The aim is to find, among 10 crystals that contain cadmium, a crystal whose maximum zone-centre phonon frequency without LO shift is 271.15 cm⁻¹ to within 10.00 cm⁻¹. Candidates are calculated one after another using LDA in SIESTA.

Values of the volume per atom, known from earlier calculations, are listed for all candidates below.

```
candidate	structure	volume per atom (Å³)
Cd4HgTe5	Imm2	32.64
MgCdHgSe3	P3m1	27.18
MgCdTeSe	Pmm2	29.92
CdCuO2	P-4m2	11.28
Mg2ZnCdO4	P4/mmm	10.29
Cd2SeS	P3m1	25.73
ZnCd2SeS2	I-4m2	23.31
AlCd2AgSe4	I-42m	25.58
Cd2HgSeS2	P3m1	25.35
InCdAsTe	R3m	30.03
```

The selection is guided by a trend seen in earlier results for crystals that contain cadmium: those with a larger volume per atom tend to have a lower maximum zone-centre phonon frequency without LO shift.

The first result, for ZnCd2SeS2, is 310.20 cm⁻¹.

The value lies above the target. Moving to a larger volume per atom, the next choice is Cd2HgSeS2 (volume per atom: 25.35 Å³), with the result 300.16 cm⁻¹.

The straight line through the two most recent results reaches the target near a volume per atom of 31.24 Å³. InCdAsTe, with 30.03 Å³, is the closest candidate left. Its result is 217.80 cm⁻¹.

Drawing a straight line through the last two points gives a volume per atom of approximately 27.00 Å³. Among the candidates not yet calculated, MgCdHgSe3 (27.18 Å³) is nearest, and it gives 289.95 cm⁻¹.

A linear estimate places the target at a volume per atom of about 27.92 Å³. The closest remaining choice, MgCdTeSe with 29.92 Å³, returns 277.71 cm⁻¹.

After five runs, MgCdTeSe is found to meet the target of 271.15 cm⁻¹, with 277.71 cm⁻¹.